The biaxial strain in the (0001) plane that brings the mean nearest-neighbour distance of Sb2TeSe2 (R3m) to 2.902 Å ± 0.001 Å is sought, using PET-OMat-S+D3(BJ) in UPET 0.3.1. Calculations can be set up at -2, -1, 0, +1 and +2 % and at no other settings.

At 0 %, the result is 2.909 Å.

Stretching a crystal usually moves its atoms apart. As the value is too high, −1 % is the next setting to try. It gives 2.902 Å.

The result lies within the tolerance, and no further runs are needed.